The following question is considered: which of 13 crystals of space group R3m has a maximum atomic spin moment of 6.87 μB, within 0.30 μB? The maximum atomic spin moment is obtained with PBE+U in VASP, one candidate after another.

Values of the volume per atom are available from earlier calculations for all candidates and are summarised in the following table.

| candidate | volume per atom (Å³) |
|---|---|
| BaV3O6 | 11.48 |
| SrV3O6 | 11.06 |
| CsBa2Co2F9 | 15.81 |
| Gd2MgPt9 | 18.45 |
| Rb2FeNiF6 | 15.74 |
| KFe11O17 | 13.03 |
| RbAl8Ni3O17 | 11.29 |
| KAl8Co3O17 | 10.91 |
| Nb3VPt4O13 | 13.62 |
| CaV3O6 | 10.90 |
| LiMn3CrO8 | 10.99 |
| Fe3AsO7 | 12.59 |
| Ca3Gd2Al9 | 22.08 |

For crystals of space group R3m, a larger volume per atom has mostly been found to go with a larger maximum atomic spin moment in earlier results, and the choice of the next candidate is guided accordingly. The search begins with LiMn3CrO8, and its maximum atomic spin moment is found to be 3.24 μB. To raise the result, a crystal with a larger volume per atom is required, and CsBa2Co2F9, with 15.81 Å³, is selected. It gives 2.78 μB. The result for CsBa2Co2F9 moved away from the target, contrary to the rule of thumb, so the volume per atom evidently does not account for everything. The search is continued. A crystal with a larger volume per atom is needed because the last value is too low. The choice falls on Ca3Gd2Al9 (volume per atom 22.08 Å³), which gives 7.07 μB. With this, the crystal that was sought has been found.